## A crystal with a chosen Debye temperature among crystals of space group R3m

You wanted to know which of the 11 crystals of space group R3m has a Debye temperature of 471.91 K, within 10.00 K. Since the Debye temperature has to be calculated for one candidate at a time, I ran them one after another with PET-OMat-S in UPET.

For every candidate the mean atomic mass was already available, as the table below shows.

| candidate | mean atomic mass (u) |
|---|---|
| CrCuAsBr | 67.59 |
| Ca4Si5Ge3 | 43.22 |
| Al4HgAs4Se | 68.72 |
| ZnAlSbSe | 73.27 |
| TiTaW5Mo | 155.50 |
| Si5Ge3Sn3C5 | 48.41 |
| Mg2Hg2TeSe3 | 101.79 |
| VGa3O7 | 33.83 |
| BaZrPCl | 73.74 |
| MgPbTeSe | 109.52 |
| Al4As2PN | 37.84 |

Earlier results for crystals of space group R3m show that those with a higher mean atomic mass mostly have a lower Debye temperature, and I used this to guide the choice.

My first choice was Al4HgAs4Se, and its Debye temperature turned out to be 308.14 K.

Since the result was below the target, I moved to Al4As2PN, with a lower mean atomic mass of 37.84 u, and got 388.38 K.

To bring the value up, the next candidate needed a lower mean atomic mass, so I took VGa3O7 (33.83 u), which gave 478.71 K.

That makes this crystal the one being looked for, and the search stops here.